The search determines the share of F replaced by Cl at which the formation energy of LuYF6 (Fm-3m) reaches −2.49 eV/atom to within 0.09 eV/atom, using r2SCAN calculations in VASP 6.6.1. Results are available solely for 0, 33.3, 50, 83.3 and 100 %.

Initially, at 33.3 %, the value is −3.77 eV/atom. This is too low, and the direction is not yet known, so a second run is made at 0 %, giving −4.37 eV/atom.

Reversing direction, the next run at 50 % yields −3.44 eV/atom. A further step, to 100 %, yields −2.51 eV/atom. The target of −2.49 eV/atom is thus met within the tolerance.

The table below gives every run in sequence.

```
share replaced (%)  formation energy (eV/atom)
33.3                                     −3.77
0                                        −4.37
50                                       −3.44
100                                      −2.51
```